Which of 15 films that contain cobalt has a density of states near the Fermi level of 0.66 states/eV per atom, within 0.03 states/eV per atom? The density of states near the Fermi level is calculated with PBEsol in Quantum ESPRESSO 7.5, one candidate at a time.

For each candidate, the mean nearest-neighbour distance is known from earlier calculations:

```
candidate      crystal structure    film  mean nearest-neighbour distance (Å)
FeCo2Ni(110)              P4/mmm   3.5 Å                               2.3397
FeCo5(001)                  P2/m  12.0 Å                               2.4223
CoNi2Pd2(110)               I4mm   3.7 Å                               2.3858
CoNi(001)                   Pmmn  17.1 Å                               2.3996
FeCo(100)                   Cmmm   6.9 Å                               2.3649
HfCoW(110)                  Fmmm   8.5 Å                               2.4936
AlCo3(111)            Cu3Au type   8.1 Å                               2.4152
TiCoSi(010)                 Pnma   7.3 Å                               2.3111
CoPt(110)                 P4/mmm   9.4 Å                               2.5701
FeCoB2(100)               Pmn2_1   7.5 Å                               1.9242
Co2Cu3(001)                 Immm   6.1 Å                               2.4191
MnCoAs(100)               P4/nmm   3.6 Å                               2.3956
Mn2CoO3(001)                Immm  17.8 Å                               2.0923
CoSi2(311)              fluorite   9.6 Å                               2.2710
Co2W2BP(010)              Pmn2_1   5.8 Å                               2.1958
```

Among films that contain cobalt, a larger mean nearest-neighbour distance mostly goes with a higher density of states near the Fermi level, according to earlier results. The search uses this.

For FeCo2Ni(110), the first candidate, the density of states near the Fermi level is 1.31 states/eV per atom.

The value is too high, so FeCoB2(100) is tried next for its smaller mean nearest-neighbour distance of 1.9242 Å. It gives 0.60 states/eV per atom.

That is too low, so a crystal with a larger mean nearest-neighbour distance comes next: Mn2CoO3(001), with 2.0923 Å. It gives 0.64 states/eV per atom.

This crystal is the one looked for, found after three runs.